## Selection from crystals of four elements by effective electron mass

Which of 8 crystals of four elements has an effective electron mass of 0.7 mₑ, within 0.1 mₑ? To answer this, the effective electron mass was calculated for one candidate at a time with r2SCAN in VASP 6.6.1.

Each candidate's minimum direct gap has been obtained in earlier calculations. The values are summarised in the following table.

| candidate | minimum direct gap (eV) |
|---|---|
| Au2SiPbS4 (I222) | 1.580 |
| Hf2TaIrO8 (Cmm2) | 1.300 |
| MgSnPbSe3 (P3m1) | 0.572 |
| AlIn6As6P (Cm) | 0.461 |
| Cd2HgC3N6 (C2/m) | 1.829 |
| Hf2GeSnO8 (Cmmm) | 2.650 |
| MgZn2CdS4 (I-42m) | 2.623 |
| ZrHfGe2O8 (I-4) | 4.811 |

The choice of candidates was guided by earlier results for crystals of four elements, in which those with a larger minimum direct gap mostly show a larger effective electron mass. The first candidate is Cd2HgC3N6, with a calculated effective electron mass of 0.9 mₑ. As the value is above the target, Hf2TaIrO8 is chosen next for its smaller minimum direct gap of 1.300 eV, and it gives 0.6 mₑ. The search stops with Hf2TaIrO8, which gives 0.6 mₑ and so meets the target.